A search among crystals that contain selenium for a crystal with a given density

We look for a crystal among 11 crystals that contain selenium whose density is 6.5 g/cm³, to within 0.1 g/cm³. Each candidate is calculated separately with PBE, using VASP.

We already know the mean atomic mass of all candidates, as listed here.

| candidate | mean atomic mass (u) |
|---|---|
| Be3TeSe2 (I4mm) | 52.10 |
| CsSe (NiAs type) | 105.94 |
| K2HfSe3 (P-3m1) | 82.27 |
| SnSe2 (P-1) | 92.22 |
| AsSe4 (Cmmm) | 78.16 |
| BiSe4 (Fd-3m) | 104.97 |
| PbSe (wurtzite) | 143.09 |
| BSe (wurtzite) | 44.89 |
| Sb5Se (P6/mmm) | 114.63 |
| As3Se2 (R-3c) | 76.54 |
| Ca3Se (Cu3Au type) | 49.80 |

To guide the choice, we rely on a trend seen in earlier results for crystals that contain selenium: where the mean atomic mass is higher, the density is mostly higher as well.

For Be3TeSe2, the first candidate, the density is 4.4 g/cm³.

We are below the target and go to a higher mean atomic mass: the calculation for BiSe4, with a mean atomic mass of 104.97 u, yields 6.1 g/cm³.

From a linear estimate through the two most recent results, the target should lie at a mean atomic mass of about 117.41 u. The next candidate is Sb5Se, with 114.63 u, and it gives 6.5 g/cm³.

This crystal is therefore the one we were looking for, and the search ends after three runs.